## Adjusting pressure to reach a target volume per atom in LiGa2Ir (Heusler)

At which pressure does LiGa2Ir (Heusler) have a volume per atom of 12.52 Å³, to within 0.04 Å³? Calculations with LDA in ABINIT 10.8.3 are used to answer this. Runs are possible only at the following settings: 0, 3, 6, 9 and 12 GPa.

The first run, at 0 GPa, gives 13.21 Å³.

At present the value is too high. Physics tells us that pressure lowers the volume per atom, so 3 GPa comes next. Its result is 12.96 Å³.

The linear estimate through the last two points is about 8.3 GPa. At 9 GPa, the nearest setting available, the result is 12.53 Å³.

With this result inside the tolerance, no further runs are needed.